The aim was to find which of 14 crystals of space group Immm that contain oxygen had a band gap of 2.112 eV, within 0.090 eV. The band gap was calculated for one candidate at a time with PBE in GPAW. Each candidate's formation energy, as obtained in earlier calculations, is given in the following table.

\begin{tabular}{lr}
\hline
candidate & formation energy (eV/atom) \\
\hline
TaNbV2O8 & -2.507 \\
SiSn3O8 & -1.784 \\
HfSiSn2O8 & -2.212 \\
Na2CuO2 & -1.028 \\
GePb3O8 & -0.967 \\
TaNbAl2O8 & -2.793 \\
Na2NiO2 & -1.175 \\
Hf3SnO8 & -2.976 \\
Hf2SnO6 & -2.701 \\
Ti2NbVO8 & -2.742 \\
Mg4CdO5 & -2.290 \\
Sr2CuO3 & -2.052 \\
ZnSn2O3 & -1.052 \\
Zr3GeO8 & -2.905 \\
\hline
\end{tabular}

The search drew on earlier results for crystals of space group Immm that contain oxygen, in which a higher formation energy mostly coincided with a smaller band gap.

The first candidate was HfSiSn2O8, with a calculated band gap of 1.919 eV.

Too low. A lower formation energy was sought, and TaNbV2O8, at −2.507 eV/atom, gave 0.000 eV.

For TaNbV2O8, the value went the wrong way despite the rule of thumb. The formation energy alone did not decide the outcome, and the search went on. Since the value fell short of the target, Zr3GeO8 was chosen for its lower formation energy of −2.905 eV/atom. Its result was 2.069 eV.

It matched 2.112 eV within the tolerance, which identified it as the crystal looked for. The search took three runs.